# Target volume per atom of BaMo6S8 (R-3): scan over biaxial strain in the (0001) plane

The task was to find the biaxial strain in the (0001) plane at which the volume per atom of BaMo6S8 (R-3) reached 19.68 Å³, within 0.02 Å³. This was answered with calculations using r2SCAN in the unnamed code. Only the settings -1.5, -1, -0.5 and 0 % were accessible to the calculations.

A first run was made at -0.5 %. It gave 19.85 Å³. So far the value had been too high. It is established that stretching a crystal usually gives it more volume, so -1 % was chosen for the next run, and it gave 19.69 Å³. This was close enough to the target, and we stopped the search at that point.